This brief seeks the biaxial strain in the (10-10) plane that brings the mean nearest-neighbour distance of SiC (P6_3mc) to 1.900 Å within 0.002 Å, using PBE in VASP 6.6.1. Runs can be performed only at -3, -1.5, 0, +1.5 and +3 %.

A first run at 0 % yields 1.895 Å. So far the value is too low. It is known that stretching a crystal usually moves its atoms apart. Accordingly, +1.5 % is tried next and gives 1.900 Å. This meets the target: 1.900 Å at +1.5 %, after two runs.